Using PET-OMat-S in UPET 0.3.1, we search for the biaxial strain in the (0001) plane that brings the volume per atom of LaFe2BiO6 (R3) to 12.58 Å³, accepting any result within 0.02 Å³. We can run the calculation at -1.6, -0.8, 0, +0.8 and +1.6 %, but not at settings between these values.

A first run at +0.8 % yields 12.83 Å³. Our current value was too high. Physics helps here: stretching a crystal usually gives it more volume. That fixes the side of the next setting, 0 %, and the run there gave 12.70 Å³. Drawing a straight line through the last two results puts the target at roughly -0.74 %. The next run was therefore at -0.8 %, the nearest available setting, and gives 12.58 Å³. The value is within the tolerance, and we stopped the search at this point, after three runs in total.